### A crystal with the wanted c-axis product of resistivity and mean free path among crystals that contain carbon

Which of these 12 crystals that contain carbon has a c-axis product of resistivity and mean free path of 14.84 ×10⁻¹⁶ Ω m², within 0.80 ×10⁻¹⁶ Ω m²? I calculated the c-axis product of resistivity and mean free path one candidate at a time with PBEsol in VASP. The table lists the Fermi velocity of each candidate, known from previous calculations.

```
candidate  structure  mean Fermi velocity (×10⁵ m/s)
TiC        rock salt                            5.61
TiAlC2          R-3m                            4.67
NbVC2            R3m                            3.22
Ti2AlC          R-3m                            3.98
HfTiAsC       P4/mmm                            5.44
HfTiSiC          R3m                            4.84
TiVCN            R3m                            4.37
Hf2CN         P4/mmm                            9.12
ZrHfAsC         P3m1                            3.03
TaC        rock salt                            9.61
HfCrC           P3m1                            2.05
TaSiC2         P-4m2                            4.17
```

Among crystals that contain carbon, a higher Fermi velocity has mostly gone with a smaller c-axis product of resistivity and mean free path in earlier results, so the search uses that as a guide. The first run is for TiAlC2: 12.85 ×10⁻¹⁶ Ω m². Too low. Going to a lower Fermi velocity, I picked TaSiC2 (4.17 ×10⁵ m/s), which gives 14.55 ×10⁻¹⁶ Ω m². That is the one. Finished after two runs.